## In-plane stress of SiGe3 (P-4m2) as a function of biaxial strain in the (001) plane

Below, the biaxial strain in the (001) plane is varied for SiGe3 (P-4m2) until its in-plane stress lies within 0.500 GPa of -2.197 GPa. The calculations were done in GPAW 26.7.0 with r2SCAN. Keep in mind that runs exist for -3, -1.5, +1.5 and +3 % only.

At +3 %, the first run gives 4.078 GPa. At this point the result is too high. It is known that more stretching needs more tensile stress. The search therefore continues with -1.5 %, and the value becomes -2.404 GPa.

This meets the target within the tolerance. In total the search took two runs. Interpolation between the runs places an exact -2.197 GPa at about -1.36 %.